Finding the pressure that gives Rb6BiAs (P4/mmm) a chosen volume per atom

Here the task is to find the pressure that brings the volume per atom of Rb6BiAs (P4/mmm) to 33.93 Å³, with a tolerance of 0.60 Å³. The runs are done with PBE in VASP 6.6.1. I can only run the calculation at 0, 1.5, 3, 4.5 and 6 GPa, so I will restrict the search to these settings.

The first run, at 0 GPa, gives 43.98 Å³. Since the value is too high and pressure lowers the volume per atom, I shift to 1.5 GPa. The result there is 39.27 Å³.

The linear estimate from the last two runs is about 3.2 GPa. The nearest setting I can use is 3 GPa, and there I obtain 36.37 Å³. If the value changed linearly, the target would be reached at about 4.3 GPa. The closest available setting is 4.5 GPa. It gives 34.27 Å³. That meets the target 33.93 Å³ within the tolerance, and I stop.